Pressure and the c-axis Drude plasma energy of TaB2 (P6/mmm)

This section determines the pressure at which the c-axis Drude plasma energy of TaB2 (P6/mmm) reaches 9.589 eV, within 0.010 eV, using PBEsol calculations in the unnamed plane-wave code. Runs can be carried out at 0, 2, 4 and 8 GPa, and at no other setting.

At 0 GPa, the initial run gives 9.450 eV.

The value from the first run, made at the end of the available range, is too low. The search accordingly moves to the settings that remain on one side, beginning with 4 GPa, which gives 9.586 eV. This value lies within the tolerance of the target, so the search stops here.